A search over the pressure for a desired lattice parameter a in PbTiO3 (cubic perovskite)

The question considered here is which pressure brings the lattice parameter a of PbTiO3 (cubic perovskite) to 3.8844 Å, to within 0.0050 Å. It is answered by calculations in Quantum ESPRESSO with PBEsol. Runs were possible at 0, 4, 8 and 12 GPa only, and the discussion below is confined to these settings.

A first run is made at 0 GPa, yielding 3.9200 Å.

At 4 GPa, the calculation gives 3.8938 Å. This setting was selected because the preceding value was too high and because pressure usually shortens the lattice parameters.

Although the change went the right way, it fell short of the target, so the setting is advanced to 8 GPa. The result there is 3.8700 Å.

The results for the adjacent settings 4 GPa and 8 GPa bracket the target of 3.8844 Å, and no setting lies between them. Since neither result is within the tolerance, the search concludes without success. The best available setting is 4 GPa, which gives 3.8938 Å, while linear interpolation places the target at about 5.6 GPa.